Locating a crystal with a given Debye temperature among crystals that contain antimony

Which of 14 crystals that contain antimony has a Debye temperature of 217.4 K, to within 6.0 K? The Debye temperature is calculated for one candidate at a time, with PET-OMat-S in UPET. Each candidate is listed below together with its mean atomic mass, which is known in advance.

```
candidate            mean atomic mass (u)
Al5Ga3In2Sb10 (Pm)                   89.6
Al2SbAs (Pmc2_1)                     62.7
ZnPbSbP (Pmm2)                      106.3
GaIn4Sb3P2 (R3m)                     95.6
Al6Sb3AsP2 (Cm)                      55.3
In2B3Sb3As2 (Cm)                     77.7
Ga2In2SbAs3 (R3m)                    89.5
Mg2Cu2SnSb (Pmn2_1)                  69.4
Ga8AuSb (C222)                       87.7
Al3GaIn2Sb2As4 (Cm)                  77.0
RuSbAs (Pmn2_1)                      99.3
AlGa2Sb2As (Imm2)                    80.8
AlIn2SbAs2 (Cm)                      88.0
GaNi2Sb (Pmn2_1)                     77.2
```

Previous work on crystals that contain antimony shows that a higher mean atomic mass mostly comes with a lower Debye temperature, which gives us a sensible order in which to try the candidates.

1. First, Al5Ga3In2Sb10 is calculated, giving a Debye temperature of 240.4 K.
2. This is too high, so the next candidate should have a higher mean atomic mass: GaIn4Sb3P2, with 95.6 u. It gives 219.0 K.

This is the crystal we were looking for, so the search stops here.